The target is a minimum direct gap of 4.91 eV with a tolerance of 0.20 eV, among 9 crystals that contain chlorine. Calculations use PBE in the unnamed code, one candidate at a time. The table lists the known mean atomic mass of every candidate.

```
candidate   structure  mean atomic mass (u)
RbTl5BrCl5       Pmmm                   114
LiCuCl2          R-3m                    35
Mg2BrCl3        P-6m2                    39
NaCl        rock salt                    29
KCl         rock salt                    37
Cu3TeS3Cl         R3m                    56
WPb3BrClO5       Cmcm                    91
Ca2BrCl3        P-6m2                    44
Mn2SbCl         P-6m2                    67
```

Among crystals that contain chlorine, a higher mean atomic mass has mostly gone with a smaller minimum direct gap in earlier results, and the search uses this. The search starts with Ca2BrCl3, which yields 4.00 eV. The result lies below the target. A crystal with a lower mean atomic mass comes next, NaCl (29 u), and gives 5.00 eV. This is the crystal the search was looking for. It took two runs.